The task is to find, among 8 sheets that contain gallium, one with an ionisation energy within 0.030 eV of 5.902 eV. Each candidate requires a separate PBE+D3(BJ) calculation in CP2K 2026.2.

Known band gap of the candidates (earlier calculations):

```
candidate          form  band gap (eV)
GaInTeSe       2 layers            0.9
Ga8Se7S    single layer            2.0
LiGaCl4    single layer            3.3
GaP        single layer            1.2
Ga3TeSe2       2 layers            1.2
Ga2Te2ICl      4 layers            1.5
GaS            2 layers            2.1
Ga4TeSe2S      2 layers            1.3
```

For sheets that contain gallium, earlier results indicate that the ionisation energy is mostly higher where the band gap is larger. The search uses this as a guide.

Run 1: Ga2Te2ICl, 5.605 eV. Too low. Next: Ga8Se7S, with a larger band gap (2.0 eV). Result: 5.802 eV. From a straight line through the two latest results, the band gap sought is about 2.3 eV, so GaS, whose band gap of 2.1 eV is nearest among those remaining, is calculated next. It gives 5.887 eV. This crystal is the one sought, and the search ends after three runs.